# Picking out one of the films that contain germanium by its ionisation energy

Which of 10 films that contain germanium has an ionisation energy of 6.62 eV, within 0.10 eV? We calculate the ionisation energy with PBEsol in Quantum ESPRESSO, one candidate at a time.

Earlier calculations give the mean nearest-neighbour distance of each candidate:

```
candidate         crystal structure    film  mean nearest-neighbour distance (Å)
SiGeO4(100)                 P-42_1m   8.6 Å                                 1.77
Sc2GeTe4(100)                 I-4m2   5.8 Å                                 2.76
GeO2(001)                  P4_12_12  10.8 Å                                 1.73
GeSnO4(010)                    Cmmm  13.1 Å                                 1.93
Al2Ga2GeO8(001)                C2/m   7.6 Å                                 1.82
SiGeN2O(001)                   P2_1   4.8 Å                                 1.70
GePb2C(11-20)                   R3m   4.0 Å                                 2.33
Si5Ge4C(11-20)                  R3m   3.8 Å                                 2.19
Sc2CuGeN4(11-20)              P-6m2   6.8 Å                                 1.90
MgGeN2(11-20)                   R3m   9.6 Å                                 1.86
```

Earlier results for films that contain germanium show that those with a larger mean nearest-neighbour distance mostly have a lower ionisation energy. We use this to guide the choice.

1. We start with Sc2GeTe4(100), whose ionisation energy comes out at 4.95 eV.
2. Too low. A smaller mean nearest-neighbour distance should help, so we try GePb2C(11-20) (2.33 Å) and get 4.47 eV.
3. Contrary to the rule of thumb, GePb2C(11-20) takes us further from the target. Clearly, the mean nearest-neighbour distance is not all that counts. Since the value lies below the target, we move to a smaller mean nearest-neighbour distance and take MgGeN2(11-20), at 1.86 Å. It yields 4.91 eV.
4. The value is too low. Next comes SiGeN2O(001), whose mean nearest-neighbour distance of 1.70 Å is smaller, and it gives 6.57 eV.

The result lies within the tolerance of the target, which makes this the crystal we seek.